Among 8 crystals that contain aluminium, one is sought whose effective hole mass equals 0.5 mₑ to within 0.1 mₑ. Calculations with r2SCAN+D3(BJ) in the unnamed plane-wave code are made for a single candidate at a time. The geometries used here are not relaxed with the same method as the properties. They come from an earlier relaxation with r2SCAN. Earlier calculations give the following values of band gap for the candidates.

| candidate | structure | band gap (eV) |
|---|---|---|
| AlGa3P2N2 | Cm | 0.717 |
| AlIn6As7 | Cm | 0.373 |
| Al2GaInO6 | Cm | 3.215 |
| AlIn3AsP3 | Cm | 1.388 |
| Al3InO6 | R-3 | 4.560 |
| Sc3AlGa2N6 | Cm | 2.630 |
| YAl2InO6 | Cm | 3.371 |
| Al6As3P2N | Cm | 0.741 |

In earlier work on crystals that contain aluminium, those with a larger band gap were mostly found to have a larger effective hole mass. Candidates are picked with this in mind.

First to be calculated is YAl2InO6, with an effective hole mass of 1.7 mₑ. Since the result is above the target, Al6As3P2N is chosen next for its smaller band gap of 0.741 eV. Its result is 0.4 mₑ. This meets the target of 0.5 mₑ to within tolerance, and the search among the crystals ends.